The question was which of 9 crystals that contain arsenic had a minimum direct gap of 0.709 eV, within 0.040 eV. We calculated the minimum direct gap one candidate at a time, with PBE in PySCF. The structures we used had already been relaxed with PBEsol, a different method from the one used here. This was the mean atomic mass we already knew for each candidate:

\begin{tabular}{lrr}
\hline
candidate & structure & mean atomic mass (u) \\
\hline
Al5Sb3As2 & I-4m2 & 65.0 \\
B2SbAs & R3m & 54.6 \\
Al3AsP2 & Imm2 & 36.3 \\
Al8SbAs7 & Pmm2 & 53.9 \\
BAs & zinc blende & 42.9 \\
AlGa2As3 & P3m1 & 65.2 \\
Al8BiAs7 & Pmm2 & 59.3 \\
Al4AsP3 & Cm & 34.5 \\
Al2GaAs3 & P3m1 & 58.1 \\
\hline
\end{tabular}

The choice was guided by earlier results for crystals that contain arsenic, where those with a higher mean atomic mass mostly had a smaller minimum direct gap. We picked B2SbAs to start with, and it came out at 1.463 eV. To bring the value down, the next pick had a higher mean atomic mass. It was AlGa2As3, whose mean atomic mass was 65.2 u, and the result was 0.712 eV. This was the crystal we wanted, so we stopped there.